Step by step: screening point defects in crystals that contain silicon for their maximum gap near the Fermi level

The task is to pick, from 12 point defects in crystals that contain silicon, the one whose maximum gap near the Fermi level is 2.07 eV within 0.10 eV. We work through the candidates one by one, using PBE in GPAW 26.7.0.

The following table collects the distance to the site's neighbours of each candidate from earlier calculations.

```
candidate  crystal structure                      defect  mean distance to neighbours (Å)
HfSi2N4                   Cc   O-doped, cell of 28 atoms                           1.8131
Si2Ge                   P3m1  Al-doped, cell of 24 atoms                           2.4432
Si7Ge5                  P3m1  Al-doped, cell of 36 atoms                           2.4699
SiGe                    Pmma  Ga-doped, cell of 32 atoms                           2.4422
Si5GeN8                   Pm                     6.25% C                           1.8510
SiO2                  rutile                     6.25% N                           1.8234
SiSnC2                   R3m  Al-doped, cell of 28 atoms                           2.0855
YNbSi2O8                 I-4  In-doped, cell of 24 atoms                           2.1000
SiGeN2O                   Cm  Cl-doped, cell of 30 atoms                           2.3369
Si5Ge3                    Pm  Al-doped, cell of 32 atoms                           2.4601
Si2N2O                Cmc2_1                    12.5% Bi                           2.1734
SiGeSnN4                  Cm  Bi-doped, cell of 28 atoms                           2.2386
```

Among point defects in crystals that contain silicon, earlier results show that the maximum gap near the Fermi level is mostly smaller when the distance to the site's neighbours is larger. This guides our choice of candidate.

First up is Bi-doped SiGeSnN4, for which we obtain 0.36 eV.

We are below the target, so we go to Si5GeN8 with 6.25% C, whose distance to the site's neighbours of 1.8510 Å is smaller. This gives 2.11 eV.

This is within the tolerance of the target, so this crystal is the one we were looking for.